Calculations with SevenNet-0+D3(BJ) in SevenNet 0.13.0 search 11 crystals of space group R3 for an elastic constant C44 of 23 GPa, within 3 GPa. One candidate is calculated at a time.

The table lists the candidates with their formation energy. The values come from earlier calculations.

```
candidate  formation energy (eV/atom)
Mg2ZrSiO6                     -2.9452
AlGaIn2O6                     -2.0699
MgGeBr6                       -1.1443
ScGa2BiO6                     -2.1695
Mg2HfGeO6                     -2.7529
KLiBi2O6                      -1.2206
Sc2Br3Cl3                     -2.1699
MgHf2ZnO6                     -2.9886
Sc2I3Br3                      -1.8158
Zn2GeSnO6                     -1.6390
LiTa2AuO6                     -2.2292
```

In crystals of space group R3, the formation energy and the elastic constant C44 mostly move in opposite directions, as earlier results show. Those with a higher formation energy thus tend to have a lower elastic constant C44. This guided the search. AlGaIn2O6 is calculated first. Its elastic constant C44 comes out as 66 GPa. This exceeds the target. MgGeBr6 is chosen next, since its formation energy of -1.1443 eV/atom is higher. The result is 2 GPa. By a linear estimate, the target lies at a formation energy of about -1.4480 eV/atom. The nearest candidate left is Zn2GeSnO6 (-1.6390 eV/atom). It gives 21 GPa. This is the crystal that was looked for. No further crystals were checked.